### Finding a match for a specified volume per atom among crystals of three elements

The goal was to identify which of 10 crystals of three elements has a volume per atom of 36.254 Å³ to within 0.500 Å³. For this purpose, the volume per atom was calculated with MACE-MPA-0 in MACE, one candidate after another.

Each candidate's mean atomic mass was known beforehand and is given in the table below.

```
candidate         structure  mean atomic mass (u)
SrMn2P2               P-3m1                    52
InAlN2               Pmc2_1                    42
CrCuS2                 R-3m                    45
AlAgO2                I-42d                    42
KScO2                  R-3m                    29
RbHgBr3    cubic perovskite                   105
GaInAs2               P-4m2                    84
TiCoCu2                Pmmm                    58
Al12AgAu3             Im-3m                    64
Mn3Zn2Al             P4/mmm                    54
```

Earlier results for crystals of three elements link a higher mean atomic mass to a larger volume per atom in most cases, and this tendency served as a guide in choosing among them.

1. For the first candidate, KScO2, we obtain a volume per atom of 14.147 Å³.
2. This is below the target, so we turned to a crystal with a higher mean atomic mass, namely GaInAs2 (84 u), which gives 26.681 Å³.
3. As the value lies below the target, the search continued with RbHgBr3, which has a higher mean atomic mass of 105 u and gives 36.423 Å³.

Its value matches the target of 36.254 Å³ within the tolerance, so this is the crystal that was sought.